The goal is to find the share of O replaced by S that gives LiO (P6_3/mmc) a formation energy of -1.039 eV/atom, within 0.030 eV/atom. Calculations with PBEsol in SIESTA are used for this. The calculations can only be done at 0, 25, 50, 75 and 100 %.

The first calculation is at 50 %. The result is -1.211 eV/atom. The first result is too low. It is not yet clear which way to go. To find out, a run at 0 % follows. It gives -1.543 eV/atom.

I drew a straight line through the last two results. It meets the target at about 76 %. The nearest setting is 75 %, which gives -1.113 eV/atom. The last change helped, but the target is still not met. The next setting, 100 %, goes further in the same direction. It gives -1.041 eV/atom. This result is within the tolerance of the target. The search ends here.

Here are all the runs in the order they were carried out.

```json
[
  {"share replaced (%)": 50, "formation energy (eV/atom)": -1.211},
  {"share replaced (%)": 0, "formation energy (eV/atom)": -1.543},
  {"share replaced (%)": 75, "formation energy (eV/atom)": -1.113},
  {"share replaced (%)": 100, "formation energy (eV/atom)": -1.041}
]
```